A crystal with a chosen formation energy among crystals that contain palladium

Among 13 crystals that contain palladium, the task is to find one with a formation energy of -1.81 eV/atom, within 0.05 eV/atom. Candidates were run with PBE+U in VASP, one by one. The table lists the volume per atom of the candidates, as obtained in earlier calculations.

| candidate | structure | volume per atom (Å³) |
|---|---|---|
| Li2CrPdO4 | C2/m | 9.8 |
| EuTmPd2Ge4 | Immm | 20.3 |
| Eu2Pd5Sn4 | Cmce | 23.5 |
| Na3NiPdO4 | Cmcm | 14.0 |
| LiEuPdSi2 | P4/nmm | 19.4 |
| Eu3BePd8 | P6_3/mmc | 19.1 |
| Mn4PdO5 | P2/m | 12.8 |
| Gd3Pd2Si3 | Cmcm | 20.2 |
| Gd2Pd2Ge | Fdd2 | 21.4 |
| NaFePdF6 | P4_2nm | 13.7 |
| Eu2In16Pd2Pt5 | Cmmm | 23.0 |
| Rb3MnPdO4 | Cmcm | 20.1 |
| Nd2EuPd5Sn5 | C2/m | 22.5 |

Among crystals that contain palladium, a larger volume per atom has mostly gone with a higher formation energy in earlier results, and the search uses this. The first candidate is Na3NiPdO4, whose formation energy comes out at -1.33 eV/atom. Too high, so we looked for a smaller volume per atom. The choice is Li2CrPdO4, whose volume per atom is 9.8 Å³, and the result is -1.84 eV/atom. This crystal meets the target of -1.81 eV/atom and is the one we wanted. The search took two runs.